Aim: the biaxial strain in the (0001) plane that brings the density of Al2GaInO6 (R3) to 5.620 g/cm³, within 0.010 g/cm³. Method: MACE-MPA-0 in MACE 0.3.16. My calculations are restricted to the settings -1.2, 0, +1.2 and +2.4 %, so I cannot evaluate any value in between.

I start at 0 %. The result is 5.527 g/cm³.

The result so far is too low. Since stretching a crystal usually lowers its density, I move to -1.2 %, which gives 5.614 g/cm³.

That meets the target of 5.620 g/cm³ within the tolerance, and the search ends after two runs.